**Solving for strain along [001] under uniaxial stress at a prescribed transverse strain of In2Au (antifluorite)**

We seek the strain along [001] under uniaxial stress that brings the transverse strain of In2Au (antifluorite) to 0.40 %, within 0.04 %, using PBEsol calculations in the unnamed plane-wave code. The admissible settings are -1, -0.5, +0.5 and +1 %, and no others.

Starting at +0.5 %: −0.22 %. The value is too low. Given that a crystal that is stretched in one direction usually shrinks across it, the appropriate next setting is −0.5 %. The run with −0.5 % gives 0.22 %.

The last two runs, joined by a straight line, put the target near −0.91 %. Run at −1 %, the closest available: 0.42 %. That meets the target of 0.40 % within the tolerance, so no further run is needed.